Which of 17 antimony-doped crystals has a substitution energy of 2.28 eV, within 0.10 eV? I calculate the substitution energy with rVV10 in the unnamed plane-wave code, one candidate at a time.

The table gives the change in volume per atom of each candidate, taken from earlier calculations.

| candidate | crystal structure | defect | change in volume (%) |
|---|---|---|---|
| Mo2Te3Se | P3m1 | Sb-doped, cell of 36 atoms | −0.613 |
| NbS2 | CdI2 type | Sb-doped, cell of 27 atoms | 2.871 |
| In2SeS | R3m | Sb-doped, cell of 32 atoms | 2.424 |
| NbMoTe2Se2 | P-6m2 | Sb-doped, cell of 24 atoms | 3.690 |
| GeSnBi4Te8 | C2/m | Sb-doped, cell of 28 atoms | −0.767 |
| WMo3Te8 | P-6m2 | Sb-doped, cell of 36 atoms | −0.676 |
| TiTe2 | CdI2 type | Sb-doped, cell of 27 atoms | 3.343 |
| NbSe2 | P6_3/mmc | Sb-doped, cell of 54 atoms | 0.165 |
| NbWSe3S | Pmm2 | Sb-doped, cell of 24 atoms | 3.414 |
| PbO | P6_3mc | Sb-doped, cell of 32 atoms | −1.042 |
| WMo3Te6Se2 | Imm2 | Sb-doped, cell of 24 atoms | −0.008 |
| NbSnSeS3 | Cm | Sb-doped, cell of 36 atoms | 2.923 |
| GaS | P6_3/mmc | Sb-doped, cell of 32 atoms | 2.467 |
| TaS2 | R-3m | Sb-doped, cell of 24 atoms | 4.054 |
| TiS2 | CdI2 type | Sb-doped, cell of 27 atoms | 1.110 |
| Zr2HfTe2Se2S2 | C2 | Sb-doped, cell of 27 atoms | 0.210 |
| Hf2Te3Se | P3m1 | Sb-doped, cell of 24 atoms | 1.258 |

I choose the next candidate using a trend seen earlier for antimony-doped crystals: where the change in volume per atom is larger, the substitution energy is mostly higher as well. My first run is for Sb-doped GeSnBi4Te8, and the result is 0.68 eV. Too low, so I move to a larger change in volume per atom and pick Sb-doped In2SeS (2.424 %). The result is 2.00 eV. A straight line through the last two results puts the target at a change in volume per atom of about 3.101 %. Of the candidates left, Sb-doped NbSnSeS3 comes nearest, with 2.923 %, and it gives 0.93 eV. With Sb-doped NbSnSeS3 the result went the wrong way, which shows that the change in volume per atom is not the only factor. I carry on. Since the result lies below the target, we turn to a crystal with a larger change in volume per atom, namely Sb-doped NbMoTe2Se2 at 3.690 %. It gives 3.00 eV. From the last two results, a linear estimate puts the target at a change in volume per atom of about 3.423 %. Among the remaining crystals, Sb-doped NbWSe3S is closest with 3.414 %. It gives 4.38 eV. The result for Sb-doped NbWSe3S moved away from the target, against the rule of thumb, so the change in volume per atom is not all that counts. I continue the search. As the result is above the target, the next candidate should have a smaller change in volume per atom. Sb-doped TiTe2, at 3.343 %, comes out at 2.34 eV. This crystal meets the target, and I end the search.